## Selecting from films that contain cadmium a crystal of given electron affinity

To identify, among 12 films that contain cadmium, a crystal with an electron affinity of 3.688 eV to within 0.050 eV, PBEsol calculations in GPAW are carried out for one candidate after another. Earlier calculations give the mean nearest-neighbour distance of each candidate, as listed in the table below.

```json
[
  {"candidate": "Zn2CdHgS4(010)", "crystal structure": "Cm", "film": "9.9 Å", "mean nearest-neighbour distance (Å)": 2.34},
  {"candidate": "CdHgS2(11-20)", "crystal structure": "–", "film": "8 Å, S at the surface", "mean nearest-neighbour distance (Å)": 2.48},
  {"candidate": "CdO(110)", "crystal structure": "zinc blende", "film": "5.4 Å", "mean nearest-neighbour distance (Å)": 2.10},
  {"candidate": "CdGeN2(11-20)", "crystal structure": "P3m1", "film": "6.6 Å", "mean nearest-neighbour distance (Å)": 1.91},
  {"candidate": "CdTe(11-20)", "crystal structure": "wurtzite", "film": "13.8 Å", "mean nearest-neighbour distance (Å)": 2.77},
  {"candidate": "Cd3TeSeS(11-20)", "crystal structure": "P3m1", "film": "4.3 Å", "mean nearest-neighbour distance (Å)": 2.54},
  {"candidate": "BaCdAsF(100)", "crystal structure": "P4/nmm", "film": "10.9 Å", "mean nearest-neighbour distance (Å)": 2.62},
  {"candidate": "CdS(110)", "crystal structure": "zinc blende", "film": "8.2 Å", "mean nearest-neighbour distance (Å)": 2.46},
  {"candidate": "Cd2HgSeS2(11-20)", "crystal structure": "P3m1", "film": "4.2 Å", "mean nearest-neighbour distance (Å)": 2.47},
  {"candidate": "ZnCdSe2(010)", "crystal structure": "Cm", "film": "6.2 Å", "mean nearest-neighbour distance (Å)": 2.45},
  {"candidate": "CdSnAs2(11-20)", "crystal structure": "R-3m", "film": "4.0 Å", "mean nearest-neighbour distance (Å)": 2.52},
  {"candidate": "MgCdTe2(11-20)", "crystal structure": "R3m", "film": "9.2 Å", "mean nearest-neighbour distance (Å)": 2.75}
]
```

The choice is guided by earlier results for films that contain cadmium, in which the electron affinity is mostly smaller where the mean nearest-neighbour distance is larger.

First in line is Cd2HgSeS2(11-20), with a calculated electron affinity of 4.031 eV.

The value lies above the target, and BaCdAsF(100), whose mean nearest-neighbour distance of 2.62 Å is larger, is tried next. The result is 2.769 eV.

Of the candidates not yet calculated, CdSnAs2(11-20), with a mean nearest-neighbour distance of 2.52 Å, lies nearest to the linear estimate of 2.51 Å. It gives 3.964 eV.

Joining the last two results by a straight line suggests a mean nearest-neighbour distance near 2.54 Å. Among those left, Cd3TeSeS(11-20) (2.54 Å) is the nearest and gives 3.674 eV.

This is the crystal that was sought, and the search ends after four runs.